## Search among films with (11-20) faces for a specified ionisation energy

The aim is to find which of 9 films with (11-20) faces has an ionisation energy of 5.615 eV, to within 0.090 eV. The ionisation energy is calculated for one candidate at a time with PBE in GPAW 26.7.0. Structural relaxation was carried out separately, with PBEsol, before the present calculations were run.

The candidates and their band gap, as obtained in earlier calculations, are tabulated below.

```
candidate,crystal structure,film,band gap (eV)
Hg2SeS(11-20),P3m1,6.4 Å,1.3
MgTiIn2N4(11-20),P-6m2,7.0 Å,0.8
Al3Sb2As(11-20),P3m1,10.6 Å,0.6
Al2InP3(11-20),P3m1,4.0 Å,2.2
SnPbTeSe(11-20),R3m,8.8 Å,0.8
CdS(11-20),wurtzite,12.4 Å,1.7
CaSb2O6(11-20),P-31m,7.9 Å,1.6
Al3GaO6(11-20),R-3,4.8 Å,2.9
ZnSiP2(11-20),R3m,7.5 Å,0.5
```

For films with (11-20) faces, previous results indicate that the ionisation energy is mostly higher where the band gap is larger, and the search makes use of this. The first candidate is ZnSiP2(11-20), whose ionisation energy comes out at 5.253 eV. The result lies below the target. The next choice, MgTiIn2N4(11-20), has a larger band gap of 0.8 eV and gives 4.654 eV. The rule of thumb fails for MgTiIn2N4(11-20), whose result lies further from the target, so the band gap cannot be all that matters. The search continues from here. Since the result is below the target, CaSb2O6(11-20) is chosen next for its larger band gap of 1.6 eV. Its result is 7.018 eV. A straight line through the two most recent results gives an estimated band gap of 1.1 eV for the target. Hg2SeS(11-20), whose band gap of 1.3 eV is the nearest available, gives 5.619 eV. This meets the target of 5.615 eV to within tolerance, and the search among the crystals ends.